We look among 13 sheets that contain bismuth for one with an effective electron mass of 0.538 mₑ, within 0.010 mₑ. The effective electron mass is calculated for one candidate at a time, with r2SCAN+D3(BJ) in GPAW. Known values of minimum direct gap from earlier calculations:

| candidate | form | minimum direct gap (eV) |
|---|---|---|
| Bi3SbTe6 | 2 layers | 0.803 |
| BiSbS3 | single layer | 1.630 |
| BiSbTeSe2 | 2 layers | 0.919 |
| BiSb3Te5Se | single layer | 1.053 |
| BiBr3 | single layer | 3.485 |
| BiSbTe3 | 2 layers | 0.743 |
| BiTeI | 4 layers | 0.741 |
| Bi2Se3 | 2 layers | 0.844 |
| BiSb3Te2Se4 | single layer | 1.246 |
| Bi2BrClO2 | 2 layers | 3.278 |
| Bi2Te3 | 2 layers | 0.879 |
| BiClO | single layer | 3.971 |
| BiI3 | single layer | 3.056 |

For sheets that contain bismuth, minimum direct gap and effective electron mass mostly rise together in earlier results. A larger minimum direct gap therefore suggests a larger effective electron mass. We start with BiSb3Te2Se4. It gives 0.125 mₑ. Since this is too low, a crystal with a larger minimum direct gap is taken next: BiBr3, with a minimum direct gap of 3.485 eV, which gives 0.540 mₑ. This crystal is the one sought, and the search stops.